Search over thickness of a film with (11-20) faces for a target band gap in NaBiS2 (R-3m)

The target is a band gap of 2.199 eV for NaBiS2 (R-3m), with a tolerance of 0.040 eV. We vary the thickness of a film with (11-20) faces and compute each setting with HSE06 in VASP 6.6.1. A relaxation with PBEsol precedes these calculations and fixes the structures. We restrict the calculations to the settings 4, 8, 12 and 16.1 Å, since the setup admits no others.

We begin with a run at 12 Å. It gives 2.355 eV. Too high. A single run gives no direction, so we add a run at 16.1 Å, which yields 2.212 eV. The run at 16.1 Å yields 2.212 eV, which lies within the tolerance. The search ends after two runs.